Among 12 crystals of the Cu3Au type, we seek one with a density of 6.36 g/cm³ (within 0.30 g/cm³). Candidates are calculated singly, with PBE in VASP, until one meets this.

For each candidate we already know the mean atomic mass, as listed below.

```
candidate  mean atomic mass (u)
CaHf3                    143.89
RuW3                     163.15
Tl3Mo                    177.27
K3Sc                      40.56
WB3                       54.07
SiTe3                    102.72
BeSe3                     61.48
ZrP3                      46.04
Ti3Al                     42.65
BeAs3                     58.44
HfC3                      53.63
Y3Rh                      92.41
```

Earlier results for crystals of the Cu3Au type show that those with a higher mean atomic mass mostly have a higher density. This guides the choice of the next candidate.

The search begins with CaHf3, for which the calculation gives 9.76 g/cm³.

That is too high, so the next candidate is a crystal with a lower mean atomic mass: SiTe3, whose mean atomic mass is 102.72 u. It gives 6.53 g/cm³.

This crystal meets the requirement, and the search is complete.